### SrRuO3 (I4/mcm): finding the biaxial strain in the (100) plane that gives a target density of states near the Fermi level

We sought the biaxial strain in the (100) plane at which the density of states near the Fermi level of SrRuO3 (I4/mcm) reaches 0.597 states/eV per atom, within 0.004 states/eV per atom. The density of states near the Fermi level was calculated with PBEsol in VASP. Only -1.2, 0, +1.2 and +2.4 % are available as settings for the runs.

At +2.4 %, the result is 0.512 states/eV per atom. An extreme setting was tried first. It gave a value that was too low, which left settings on one side only. The second run, with +1.2 %, gave 0.524 states/eV per atom.

The step was in the right direction but too short. A run at 0 % gives 0.548 states/eV per atom. We went further in the same direction, to -1.2 %. This gives 0.596 states/eV per atom. This is within the tolerance, and the search ends.